Among 12 crystals of space group R3c, we want one whose volume per atom is 10.305 Å³, within 0.800 Å³. The volume per atom comes from r2SCAN calculations in the unnamed plane-wave code, one crystal at a time. The mean atomic mass of each candidate is already known. It is listed below.

```
candidate  mean atomic mass (u)
ScInO3                    41.55
CdTiO3                    41.65
NaNbS3                    42.42
SrHgBr3                  105.58
AlGaO3                    28.94
MgZrO3                    32.71
LiTaSe3                   84.96
CdSnO3                    55.82
NaTaS3                    60.02
TiZnO3                    32.25
TaAgS3                    77.00
SrHgCl3                   78.91
```

For crystals of space group R3c, earlier results show that a higher mean atomic mass mostly goes with a larger volume per atom. We use this to pick the next candidate. The first candidate is CdSnO3. The calculation gives 12.391 Å³. The result is too high, so we go to a lower mean atomic mass. The next candidate is NaNbS3 (mean atomic mass 42.42 u). We get 21.810 Å³. NaNbS3 gives a result further from the target. This contradicts the rule of thumb. Other things besides the mean atomic mass matter. We keep searching. Since the result is too high, the next candidate has a lower mean atomic mass. TiZnO3 (32.25 u) gives 10.256 Å³. So this crystal is the one we wanted. We stop.